At which share of Al replaced by In does the net spin moment per atom of AlFeCo2 (Heusler) come to 1.285 μB, within 0.006 μB? This was determined from r2SCAN calculations in the unnamed plane-wave code. Only the settings 0, 33.3, 66.7 and 100 % are accessible in the present set of runs.

We started at 100 %, which gives 1.379 μB. 66.7 % was tried next, because the first run, made at the end of the range of settings, gave a value that was too high and left candidates on one side only. It gave 1.342 μB. From a straight line through the two most recent points, the target lies at roughly 15 %. At 0 %, the closest setting available, we obtain 1.255 μB. A straight line through the last two runs reaches the target at about 23 %. The nearest available setting, 33.3 %, gives 1.287 μB. Since this result is within the tolerance, no further runs were needed. In total, the search took four runs.